The aim is to find, among 10 crystals that contain phosphorus, one with a band gap of 1.419 eV, within 0.050 eV. Candidates are calculated one after another with PBEsol+D3 in SIESTA 5.4.2.

Earlier calculations give the mean nearest-neighbour distance for each candidate, as listed below.

```
candidate          mean nearest-neighbour distance (Å)
Al4SbAsP2 (R3m)                                 2.4179
AlGa3Sb2P2 (Amm2)                               2.4609
AlGa3Bi2P2 (Amm2)                               2.4901
AlTlAsP (R3m)                                   2.4390
Ga3As2P (I-4m2)                                 2.4123
GaAlP2 (P3m1)                                   2.3619
Ga2SbP (P-4m2)                                  2.4588
Ga3AsP2 (Cc)                                    2.3701
Ga5Sb4P (I-4)                                   2.5052
Al3As2P (I-4m2)                                 2.4204
```

The search relies on a trend seen in earlier results for crystals that contain phosphorus. Those with a larger mean nearest-neighbour distance mostly have a smaller band gap. The first calculation, for Ga5Sb4P, gives 0.335 eV. Since the value is too low, Al4SbAsP2 is chosen next for its smaller mean nearest-neighbour distance, 2.4179 Å. It gives 0.206 eV. The result for Al4SbAsP2 moved away from the target, against the rule of thumb. So the mean nearest-neighbour distance is not all that counts. The search goes on. Since the value is too low, GaAlP2 is chosen next for its smaller mean nearest-neighbour distance, 2.3619 Å. It gives 1.395 eV. With 1.395 eV, GaAlP2 meets the target. In total, three runs were made.